Here we search 11 films with (010) faces for a maximum atomic spin moment of 3.78 μB within 0.10 μB. We run r2SCAN calculations in the unnamed plane-wave code, one candidate after the other. Keep in mind that the structures were not relaxed with the same method: the relaxation was done with PBEsol.

For each candidate, the density of states near the Fermi level is known from previous calculations. We list these values first.

| candidate | crystal structure | film | DOS within 0.2 eV of the Fermi level (states/eV per atom) |
|---|---|---|---|
| Mn2CrFeAs4(010) | – | 12 Å, Fe at the surface | 0.6 |
| Ti3CrN4(010) | C2/m | 7.4 Å | 0.3 |
| MnCrAs2(010) | – | 12 Å, Cr at the surface | 0.6 |
| Al6CoNiRu4(010) | Cmmm | 12.4 Å | 0.5 |
| Mn2Fe3Co5Ni5(010) | – | 9 Å, Mn at the surface | 0.9 |
| Ti2Ru2SO7(010) | – | 13 Å, S at the surface | 0.5 |
| MnFeCo(010) | – | 8 Å, Mn at the surface | 0.7 |
| Fe3Co5Ni5Ru2(010) | – | 9 Å, Ru at the surface | 1.1 |
| Mn2Fe2Co(010) | Cm | 3.6 Å | 0.6 |
| Fe5CoNi2(010) | Cmm2 | 9.6 Å | 0.7 |
| Fe2Co(010) | – | 8 Å, Fe at the surface | 0.6 |

The search is guided by a trend seen in earlier results for films with (010) faces, where a higher density of states near the Fermi level mostly goes with a larger maximum atomic spin moment.

The first candidate is Ti3CrN4(010), and its maximum atomic spin moment comes out as 2.13 μB. Too low. We therefore choose MnFeCo(010), with a higher density of states near the Fermi level of 0.7 states/eV per atom, and obtain 3.49 μB. To bring the result up, we pick a crystal with a higher density of states near the Fermi level, namely Mn2Fe3Co5Ni5(010) at 0.9 states/eV per atom. The calculation gives 3.74 μB. This crystal meets the target of 3.78 μB within the tolerance, so it is the one we were looking for. The search took three runs.